Finding the biaxial strain in the (110) plane at which Ba2AgSb (Heusler) reaches a target strain normal to the plane

Using VASP with PBE, we search for the biaxial strain in the (110) plane that gives Ba2AgSb (Heusler) a strain normal to the plane of -0.348 %, accepting any result within 0.070 % of this value. Within the present set of calculations, the setting can take only the values -1, -0.5, +0.5 and +1 %, and values in between are not accessible.

A first calculation at -1 % gives a value of 0.674 %. As the current result is too high and a crystal that is stretched in a plane usually gets thinner across it, the search continues on the side this indicates, with +0.5 %. That run gives -0.335 %. The result therefore agrees with the target of -0.348 % within the tolerance, and no further runs are needed.